# Selecting from crystals that contain lutetium by maximum zone-centre phonon frequency without LO shift

The question is which of 12 crystals that contain lutetium has a maximum zone-centre phonon frequency without LO shift of 594.03 cm⁻¹, within 20.00 cm⁻¹. The maximum zone-centre phonon frequency without LO shift is calculated for one candidate at a time with PET-MAD-S 1.6 in UPET 0.3.1. For each candidate, the volume per atom is already known from earlier calculations:

```
candidate,structure,volume per atom (Å³)
Lu2InN3,P-3m1,12.93
Lu6ZnInC2,P4/mmm,20.86
Lu4Bi3P,Pm-3m,27.10
LuAlIn2,P4/mmm,21.64
Lu3AlC,Pm-3m,20.67
Lu3InC,Pm-3m,21.32
Lu4PN3,Pm-3m,15.27
BaLu2Hf,P-6m2,30.31
LuRu3Si2,P6/mmm,15.51
LuBi,rock salt,29.52
LuYZnOs,F-43m,19.92
LuAuSeS,I4_1md,22.44
```

Guiding the choice is a trend seen in earlier results for crystals that contain lutetium, where a larger volume per atom mostly goes with a lower maximum zone-centre phonon frequency without LO shift. First in line is Lu6ZnInC2, whose maximum zone-centre phonon frequency without LO shift is 524.75 cm⁻¹. With the result too low, LuYZnOs is chosen for its smaller volume per atom of 19.92 Å³. It yields 180.47 cm⁻¹. With LuYZnOs, the result moves away from the target, so the volume per atom cannot be all that matters. The search proceeds. Since the result is below the target, the next candidate has a smaller volume per atom. The choice is Lu2InN3 (12.93 Å³), which gives 582.64 cm⁻¹. The target of 594.03 cm⁻¹ is met by Lu2InN3, at 582.64 cm⁻¹, after three runs.